Using MACE-MPA-0 in MACE 0.3.16, we look for the shear strain between [110] and [001] that brings the mean nearest-neighbour distance of La2InNi2 (P4/mbm) to 2.8163 Å, within 0.0004 Å. The runs can only be made at the following settings: 0, +1.5, +3 and +4.5 %.

At 0 %, the first run gives a value of 2.8195 Å. The first run used a setting at one end of the range, and its value came out too high. Only settings on one side remain, so the next run uses +1.5 %. It gives 2.8164 Å. This is within the tolerance, so the search ends after two runs.